**Setting the volume per atom of Ge (P6_3/mmc): a search over strain along [11-20] under uniaxial stress**

Ge (P6_3/mmc): the strain along [11-20] under uniaxial stress is sought at which the volume per atom equals 22.48 Å³ within 0.02 Å³. Runs use PET-OMAD-S in UPET 0.3.1. Runs are available only at -2.25, -1.5, -0.75 and 0 %.

The first run, at −0.75 %, gives 22.66 Å³. The last result was too high. Given that stretching a crystal usually gives it more volume, −1.5 % is chosen next. It yields 22.56 Å³.

From a straight line through the two latest results, the target is expected near −2.10 %. At −2.25 %, the nearest setting available, the result is 22.47 Å³. The result lies within tolerance. Total: three runs.